One candidate at a time, r2SCAN+D3(BJ) calculations in VASP 6.6.1 give the band gap of 10 sheets that contain arsenic, with the aim of reaching 2.0 eV within 0.1 eV. Earlier calculations provide the mean nearest-neighbour distance for every candidate, as listed in the table.

```
candidate          form  mean nearest-neighbour distance (Å)
SbAsI3Cl3  single layer                                2.498
AsPO4      single layer                                1.575
As2Se3     single layer                                2.470
AsPTe3         2 layers                                2.644
GeAsSe         3 layers                                2.391
In2BiAs    single layer                                2.841
BAs        single layer                                1.943
B2AsN      single layer                                1.593
WAsBr      single layer                                2.580
As2S3          2 layers                                2.263
```

Since earlier results for sheets that contain arsenic show that those with a larger mean nearest-neighbour distance mostly have a smaller band gap, the mean nearest-neighbour distance of each candidate offered a guide to where its band gap would lie.

For the first candidate, AsPO4, the calculated band gap is 5.0 eV. This is too high, so a crystal with a larger mean nearest-neighbour distance is next: As2Se3, whose mean nearest-neighbour distance is 2.470 Å. It gives 0.9 eV. According to a straight line through the last two results, a mean nearest-neighbour distance of about 2.230 Å should meet the target. The closest of the remaining crystals is As2S3, with 2.263 Å, which gives 2.4 eV. The last two results, joined by a straight line, point to a mean nearest-neighbour distance of about 2.318 Å. Running GeAsSe (2.391 Å), the nearest remaining, gives 2.0 eV. With this, the search has found the crystal it was looking for after four runs.